We search 13 crystals of space group F-43m for a mean nearest-neighbour distance of 2.67 Å, allowing 0.04 Å. One candidate at a time is calculated with PBE in VASP. Known values of the mean atomic mass for the candidates are listed here.

```
candidate,mean atomic mass (u)
ZrCuHg2,138.99
TiNbFe4,60.69
Y4MgZnSe8,76.93
TlClO4,50.64
Na2InTl,91.30
MgAl4CdS8,35.79
SrFeRuPbO6,54.77
MnNiGeSn,76.24
Sc2AgSn,79.12
KNbZnWO6,47.72
Li2AuGe,70.87
NaLaHfPbO6,64.36
ZrHfAlFe,88.14
```

Guide for the search: in earlier results for crystals of space group F-43m, a higher mean atomic mass mostly came with a larger mean nearest-neighbour distance. We start with MnNiGeSn and obtain 2.80 Å. Too high, so we move to a lower mean atomic mass. For Li2AuGe, with 70.87 u, the result is 2.70 Å. This crystal is the one sought, and the search ends.